This section looks for the pressure at which the lattice parameter a of BaAl2SnO6 (R32) comes to 5.2973 Å (to within 0.0030 Å). The calculations use rigid-ion Morse in LAMMPS. Runs are possible at 0, 1.5, 3, 4.5 and 6 GPa and at no other settings.

The search starts at 0 GPa. The result there is 5.3336 Å. So far the result is too high. Given that pressure usually shortens the lattice parameters, the setting on the side indicated is 1.5 GPa, and it yields 5.3201 Å. From the last two runs, a linear estimate places the target near 4.0 GPa. The run at 4.5 GPa, the nearest available, yields 5.2952 Å. Since this is close enough to 5.2973 Å, the search ends at this point.

For reference, the runs are gathered below in the sequence in which they were performed.

```
pressure (GPa)	a (Å)
0	5.3336
1.5	5.3201
4.5	5.2952
```